The question is which of 14 crystals of space group Pm-3n has a maximum instantaneous d-shell moment of 0.87 μB, within 0.03 μB. We calculate the maximum instantaneous d-shell moment one candidate at a time with PBEsol+DMFT in w2dynamics 1.1.5 on the bands of Quantum ESPRESSO 7.5. The crystal structures had been relaxed beforehand with r2SCAN. The calculations assume a paramagnet at 600 K. We already have the maximum lasting d-shell moment of every candidate from earlier calculations. The table sums it up.

```
candidate  max. lasting moment of a d shell (μB)
Fe3As                                      1.842
V3Sn                                       0.400
Nb3Al                                      0.194
V3Al                                       0.462
Ta3Rh                                      0.033
RhMo3                                      0.151
Cr3Si                                      0.135
Nb3Si                                      0.141
Nb3Sb                                      0.049
Ta3Pd                                      0.022
PtMo3                                      0.136
Nb3Sn                                      0.176
V3Ge                                       0.301
IrMo3                                      0.153
```

Earlier work on crystals of space group Pm-3n gives a useful rule of thumb: larger maximum lasting d-shell moment, mostly larger maximum instantaneous d-shell moment. That is what steers the next pick. We start with IrMo3. Its maximum instantaneous d-shell moment is 1.77 μB. That is too high, so we move to a crystal with a smaller maximum lasting d-shell moment: Ta3Pd, at 0.022 μB. It gives 0.89 μB. The search is done, since this crystal is the match. Total: two runs.